**Selection among crystals of three elements of a crystal with a prescribed band gap**

It is asked which of 10 crystals of three elements has a band gap of 1.48 eV, within 0.10 eV. The band gap is calculated with HSE06 in VASP 6.6.1 for one candidate at a time. Relaxation of the crystal structures had been carried out with PBEsol before the present calculations were made.

Values of the mean atomic mass, known beforehand for every candidate, are collected in the following table.

```
candidate,mean atomic mass (u)
MgZnO2 (P-6m2),30
Hg5TeS4 (I-4m2),126
Zn4Se3S (P-43m),66
LiAg2Br3 (Cmmm),77
ZnHgS2 (R3m),83
Sn2SeS (Pmn2_1),87
Pt2IN (P-4m2),133
KYTe2 (R-3m),96
YNbO4 (I4_1/a),41
Cd2TeSe (Pmc2_1),108
```

Among crystals of three elements, earlier results indicate that the band gap is mostly smaller where the mean atomic mass is higher. The candidates are selected with this in mind. The search begins with Zn4Se3S, and its band gap is found to be 2.66 eV. A crystal with a higher mean atomic mass is needed because the last value is too high. The choice falls on Sn2SeS (mean atomic mass 87 u), which gives 0.92 eV. This result is too low, so a crystal with a lower mean atomic mass is taken next: LiAg2Br3, with a mean atomic mass of 77 u. It gives 2.25 eV. A straight line through the last two results places the target at a mean atomic mass of about 83 u. Of the candidates left, ZnHgS2 comes nearest, with 83 u, and it gives 1.48 eV. This crystal meets the target of 1.48 eV within the tolerance and is thus the one that was sought. The search required four runs.